The Fermi velocity of Ti (P6/mmm) is to be brought to 2.48 ×10⁵ m/s, within 0.01 ×10⁵ m/s, by choosing the biaxial strain in the (0001) plane. PBEsol calculations in the unnamed plane-wave code are used. Runs can be made at -1.5, -1, -0.5 and 0 % only.

A first calculation at 0 % yields 2.35 ×10⁵ m/s. A result that is too low at an extreme setting leaves settings on one side only. The search therefore continued with −1 %. This run gave 2.48 ×10⁵ m/s. The result lies within the tolerance. No further runs were needed.